Runs with PBEsol in VASP determine at which share of Zn replaced by Al the Debye temperature of ZnRh (CsCl type) equals 510 K, within 3 K. Our setup supports runs at 0, 25, 50, 75 and 100 % only.

We start at 25 % and obtain 434 K. This is too low, and one run does not show which way to move, so the second run goes to 0 %. It gives 395 K. From a linear estimate on the last two points, the target lies at about 74 %. The run at the nearest setting, 75 %, gives 502 K. We keep the direction and extend the step to 100 %. The result is 509 K. That is within the tolerance, which ends the search after four runs.